We want to know at which biaxial strain in its plane the ionisation energy of Al2SeS (single layer) reaches 6.300 eV, within 0.010 eV. We answer this with r2SCAN calculations in VASP. Runs are available at -2, -1, 0, +1 and +2 % and at no other settings.

We begin at -1 % and obtain 6.249 eV. This is too low. With a single run we cannot tell which direction to move, so a second run is made at 0 %. It gives 6.197 eV. A straight line through the last two runs reaches the target at about -2.0 %. The nearest available setting is -2 %, which gives 6.301 eV. The result is close enough to the target of 6.300 eV, and no further runs are needed.